# On the share of Ge replaced by Sn required for a given density in SiGe2C (Pmn2_1)

The aim is to find the share of Ge replaced by Sn at which SiGe2C (Pmn2_1) has a density of 5.80 g/cm³, to within 0.05 g/cm³. Calculations were carried out with PET-OMat-S in UPET. Results can be obtained at 0, 37.5, 50, 87.5 and 100 %, but not at intermediate or further settings.

The value obtained at 50 %, the starting point, is 5.47 g/cm³. As the value falls short of the target and the direction is not yet known, the next run is placed at 87.5 %. It gives 5.82 g/cm³. The tolerance is satisfied with this run, which concludes the search after two runs.